A target maximum zone-centre phonon frequency without LO shift among crystals of space group I4/mmm that contain oxygen

The task is to find, among 12 crystals of space group I4/mmm that contain oxygen, a crystal with a maximum zone-centre phonon frequency without LO shift of 564.5 cm⁻¹, to within 20.0 cm⁻¹. Each candidate is calculated separately with SevenNet-l3i5 in SevenNet 0.13.0.

Earlier calculations give the volume per atom for every candidate. These values are collected in the following table.

```
candidate   volume per atom (Å³)
CsO2                      24.454
Mg2InPO2                  14.898
Na2CuO2                   14.456
Mg4CdO5                   10.662
In2TeO2                   17.356
Na4I2O                    25.499
Li2MgNb2O7                12.051
Sr2AgO4                   15.155
La4Pd3O10                 13.968
Pb4Sb2O                   29.331
La2AsO2                   21.067
MgSc2O4                   11.260
```

Among crystals of space group I4/mmm that contain oxygen, a larger volume per atom has mostly gone with a lower maximum zone-centre phonon frequency without LO shift in earlier results. The search uses this to choose candidates.

First we calculate In2TeO2: the maximum zone-centre phonon frequency without LO shift is 469.9 cm⁻¹.

This is too low, so the next candidate has a smaller volume per atom: Mg2InPO2, with 14.898 Å³. It gives 524.3 cm⁻¹.

A straight line through the last two results puts the target at a volume per atom of about 13.082 Å³. Of those left, La4Pd3O10 comes nearest (13.968 Å³), and it gives 549.7 cm⁻¹.

This is the crystal the search was looking for.